A search among crystals that contain samarium for a chosen maximum atomic spin moment

Goal: a maximum atomic spin moment of 5.612 μB, to within 0.020 μB. The candidates are 8 crystals that contain samarium. LDA calculations in FLEUR are run for one at a time. Structure relaxation was done separately, with PBEsol. Earlier calculations give the density of states near the Fermi level of each candidate. The table lists them.

| candidate | DOS within 0.2 eV of the Fermi level (states/eV per atom) |
|---|---|
| Sm2O3 (P-3m1) | 3.107 |
| SmInRh2Bi (I4mm) | 2.588 |
| SmO (rock salt) | 3.965 |
| SmMn2Si2 (I4/mmm) | 2.486 |
| SmNiO3 (cubic perovskite) | 1.822 |
| SmRuSi (P4/nmm) | 4.457 |
| SmCuSn (P6_3mc) | 3.932 |
| SmS (rock salt) | 4.636 |

The choice is guided by earlier results. In crystals that contain samarium, a higher density of states near the Fermi level mostly comes with a larger maximum atomic spin moment.

The first candidate is SmO. Its maximum atomic spin moment comes out at 5.581 μB. The value is below the target. Next is SmRuSi, with a higher density of states near the Fermi level of 4.457 states/eV per atom. It gives 5.617 μB. It meets the tolerance. This crystal is the answer, found after two runs.